### Search over biaxial strain in the (001) plane for a target band gap of ZnH8Br2N4 (C2/m)

The aim was to find the biaxial strain in the (001) plane that brings the band gap of ZnH8Br2N4 (C2/m) to 5.64 eV, within 0.01 eV. I calculated it with HSE06@PBE in GPAW 26.7.0. The crystal structures come from an earlier relaxation with r2SCAN. I can only run the calculation at the following settings: -1, 0, +1 and +2 %.

My first run was at 0 %, and the result is 5.70 eV. Too high, but from one run alone I could not tell which way to move. A second run at +2 % gives 5.57 eV. A straight line through the last two runs reaches the target at about +0.9 %. The nearest setting available is +1 %, which gives 5.63 eV. This is within the tolerance, so I ended the search here.

All runs are collected in the following table in the order in which they were carried out.

| strain (%) | band gap (eV) |
|---|---|
| 0 | 5.70 |
| 2 | 5.57 |
| 1 | 5.63 |